This page follows a search among 13 films with (010) faces for an electron affinity of 2.25 eV, within 0.10 eV. Each candidate gets its own r2SCAN calculation in VASP. We relax the crystal structures with PBEsol before these calculations.

The table below lists the band gap of each candidate from earlier calculations.

<table>
<tr><th>candidate</th><th>crystal structure</th><th>film</th><th>band gap (eV)</th></tr>
<tr><td>GeSnN2(010)</td><td>Ima2</td><td>3.8 Å</td><td>1.14</td></tr>
<tr><td>K2SeCl2O5(010)</td><td>–</td><td>11 Å, Se at the surface</td><td>2.64</td></tr>
<tr><td>MgCd3S4(010)</td><td>P2_1/m</td><td>9.5 Å</td><td>0.35</td></tr>
<tr><td>SnS(010)</td><td>Pnma</td><td>8.0 Å</td><td>1.33</td></tr>
<tr><td>Al2SiGeO7(010)</td><td>Cm</td><td>7.8 Å</td><td>3.57</td></tr>
<tr><td>GeSnO4(010)</td><td>Cmmm</td><td>13.1 Å</td><td>1.41</td></tr>
<tr><td>Ga2HgSe2(010)</td><td>C2/m</td><td>5.6 Å</td><td>0.99</td></tr>
<tr><td>MgSnO2(010)</td><td>P2_1/m</td><td>7.0 Å</td><td>2.05</td></tr>
<tr><td>Si2N2O(010)</td><td>Cmc2_1</td><td>8.3 Å</td><td>3.53</td></tr>
<tr><td>ZrTiS4(010)</td><td>P2_1/m</td><td>7.3 Å</td><td>1.16</td></tr>
<tr><td>TaInO4(010)</td><td>P2/c</td><td>17.4 Å</td><td>3.76</td></tr>
<tr><td>AlHO2(010)</td><td>Pnma</td><td>7.1 Å</td><td>4.60</td></tr>
<tr><td>HfTiO4(010)</td><td>P2_1/m</td><td>7.7 Å</td><td>4.33</td></tr>
</table>

Among films with (010) faces, a larger band gap mostly goes with a smaller electron affinity, according to earlier results. This guides which candidate we try. We start with GeSnO4(010), which gives 6.36 eV. This is too high, so we move to a crystal with a larger band gap: AlHO2(010), with 4.60 eV. It gives 2.22 eV. This crystal matches the target of 2.25 eV, and the search ends.